**Target mean nearest-neighbour distance for CdS (wurtzite) and the thickness of a film with (10-10) faces that gets there**

Aim: find the thickness of a film with (10-10) faces at which CdS (wurtzite) has a mean nearest-neighbour distance of 2.4521 Å, within 0.0020 Å. The runs use PBEsol in Quantum ESPRESSO 7.5. We can run at 3.6, 7.2, 10.7 and 14.3 Å and at no other settings.

We begin at 10.7 Å, which gives 2.4714 Å. That is too high, and one run does not show which way to go, so a second run is made at 14.3 Å. It gives 2.4841 Å. That step made things worse, and the next run goes the other way, to 7.2 Å. Result: 2.4519 Å. That is near enough to 2.4521 Å. Search finished after three runs.